The aim is to find the thickness of a film with (001) faces that brings the surface energy of Zn2As3I (C2/c) to 0.27 J/m², within 0.02 J/m². We answer this with PBE in CP2K 2026.2. The available settings are limited to 3.9, 7.7, 11.6 and 15.4 Å.

We start at 7.7 Å and obtain 0.63 J/m².

Since one run alone does not reveal the direction and the value is too high, we try 15.4 Å next and obtain 0.65 J/m².

The value moves away from the target. We therefore turn to 3.9 Å, on the opposite side, and obtain 0.27 J/m².

This lies within the tolerance of the target, and the search ends here.

The following table collects every run from this section, in the order of execution.

| thickness (Å) | surface energy (J/m²) |
|---|---|
| 7.7 | 0.63 |
| 15.4 | 0.65 |
| 3.9 | 0.27 |